Our question concerns K3MoF6 (Fm-3m): which pressure yields a band gap of 1.289 eV within 0.020 eV? We proceed by running PBEsol calculations in Quantum ESPRESSO. Calculations are available only at 0, 5, 10 and 15 GPa, so the answer has to be one of these settings.

Starting at 15 GPa, we find 1.594 eV. Too high at the outermost setting: the remaining candidates all lie on one side. Moving to 10 GPa, we obtain 1.532 eV. Moving in the same direction again, to 5 GPa, gives 1.444 eV. A linear estimate based on the last two results gives about -3.8 GPa. The closest setting available is 0 GPa, and there the result is 1.289 eV. We have thus reached 1.289 eV within the tolerance, and the search finishes here.